At what biaxial strain in the (110) plane does the mean nearest-neighbour distance of TiN (rock salt) reach 2.091 Å, within 0.001 Å? Calculations with PBEsol in the unnamed plane-wave code are used to answer this. Calculations are available only at -0.5, 0, +0.5 and +1 %.

At 0 %, the first run yields 2.102 Å.

Given that stretching a crystal usually moves its atoms apart and that the present value is too high, the next run uses -0.5 %. Its result is 2.091 Å. With this result inside the tolerance, the search is complete after two runs.